### On the biaxial strain in the (11-20) plane required for a given mean nearest-neighbour distance in CdHgTeS (P3m1)

This page records a search for the biaxial strain in the (11-20) plane that brings the mean nearest-neighbour distance of CdHgTeS (P3m1) to 2.6394 Å (tolerance 0.0005 Å), using r2SCAN as implemented in VASP 6.6.1. Calculations are available only at 0, +0.5, +1 and +1.5 %.

At +1 %, the initial calculation yields 2.6457 Å. So far the value is too high. It is known that stretching a crystal usually moves its atoms apart. The search therefore continues with +0.5 %, and the result is 2.6421 Å. According to a straight line through the last two values, the target should be met at roughly +0.13 %. The run at 0 %, the nearest setting available, gives 2.6393 Å. This agrees with the target of 2.6394 Å within the tolerance, and the search ends after three runs.